We look for the thickness of a film with (110) faces at which ScAl2GaN4 (P4mm) has a surface energy of 0.96 J/m², within 0.01 J/m², using PBE in VASP. The set of possible settings is limited to 4.3, 6.4, 8.6 and 10.7 Å.

The search begins with a run at 8.6 Å, which gives 0.86 J/m². The value is below the target. Since one run gives no direction, we try 4.3 Å next, which gives 0.96 J/m². This meets the target of 0.96 J/m² within the tolerance, so no further runs are needed. In total the search took two runs.